# Target volume per atom for PbTe (NiAs type), varying the biaxial strain in the (001) plane

The question is at which biaxial strain in the (001) plane the volume per atom of PbTe (NiAs type) comes to 32.9 Å³, within 0.1 Å³. It is settled by PBEsol calculations run in VASP 6.6.1. We can run at -4.5, -3, -1.5 and 0 %, nothing in between.

A first calculation at -4.5 % yields 32.3 Å³. Stretching a crystal usually gives it more volume. With the current value too low, that points to -1.5 %, which gives 33.4 Å³. A linear estimate from the last two runs points to about -2.9 %. The closest available setting, -3 %, gives 32.9 Å³. Close enough to 32.9 Å³, and the search stops here.